## Identifying one of the crystals of space group P-6m2 that contain carbon with a specified elastic constant C13

The task is to find which of 13 crystals of space group P-6m2 that contain carbon has an elastic constant C13 of 31 GPa, within 5 GPa. The elastic constant C13 is calculated for one candidate at a time with PET-OMat-S in UPET 0.3.1. The table below lists the volume per atom of the candidates, taken from previous calculations.

```
candidate  volume per atom (Å³)
ScNbInC                    17.1
Cr4AlGeC2                  11.2
Ti5C2N3                    10.2
Ti6CrGeC4                  12.2
Ti6CrAlC4                  12.4
Li6CS                      12.3
Nb5C2N3                    11.4
ScTiInC                    16.8
Mn4AlInC2                  11.8
TaNb4C2N3                  11.3
Ti2MoSiC2                  12.0
W2MoC3                     10.5
ZrHfAl3C4                  12.0
```

The choice is guided by a trend seen in earlier results for crystals of space group P-6m2 that contain carbon: where the volume per atom is larger, the elastic constant C13 is mostly lower. Starting with Ti6CrAlC4, the result was 102 GPa. The result exceeds the target. The next candidate is therefore ScTiInC, whose volume per atom is larger at 16.8 Å³. Its result was 33 GPa. The result matches the target of 31 GPa, so this is the crystal that was looked for. The search took two runs.